We search 15 films with (11-20) faces for one whose electron affinity equals 3.83 eV within 0.05 eV. Each candidate in turn gets a calculation with HSE06 in VASP 6.6.1. We use crystal structures that PBEsol relaxed beforehand.

The following table collects the band gap of the candidates, as earlier calculations give it.

| candidate | crystal structure | film | band gap (eV) |
|---|---|---|---|
| TiSiC2(11-20) | R3m | 6.3 Å | 1.58 |
| GaIn2As2P(11-20) | P3m1 | 8.3 Å | 1.82 |
| AlIn2Sb2As(11-20) | P3m1 | 8.9 Å | 1.42 |
| MgZnPI(11-20) | P3m1 | 4.3 Å | 3.11 |
| Al2SbAs(11-20) | R3m | 10.5 Å | 1.05 |
| MgZnCd2S4(11-20) | P3m1 | 10.0 Å | 3.20 |
| CaCd2As2(11-20) | P-3m1 | 6.6 Å | 0.83 |
| In4BiSbP2(11-20) | – | 9 Å, Bi at the surface | 1.47 |
| GeSn2Te2S(11-20) | P3m1 | 6.3 Å | 0.67 |
| Pb2SeS(11-20) | P3m1 | 10.4 Å | 0.92 |
| CdHgTeS(11-20) | R3m | 6.6 Å | 1.81 |
| GaIn2N3(11-20) | P3m1 | 6.8 Å | 1.65 |
| In3As2P(11-20) | P3m1 | 6.4 Å | 1.01 |
| GaInAsP(11-20) | R3m | 4.1 Å | 2.43 |
| HgZnTe2(11-20) | R3m | 4.4 Å | 2.48 |

Earlier results for films with (11-20) faces show that those with a larger band gap mostly have a smaller electron affinity, and this guides the choice of the next candidate. For MgZnCd2S4(11-20), the first candidate, the calculated electron affinity is 3.49 eV. A smaller band gap should raise the value, so we try HgZnTe2(11-20) (2.48 eV) and find 3.18 eV. The value for HgZnTe2(11-20) moves the wrong way. Clearly the band gap is not all that counts. A smaller band gap should raise the value, so we try In4BiSbP2(11-20) (1.47 eV) and find 3.46 eV. Since the value is too low, we choose Pb2SeS(11-20), with a smaller band gap of 0.92 eV. The calculation gives 3.85 eV. The crystal thus fulfils the condition, and the search ends after four runs.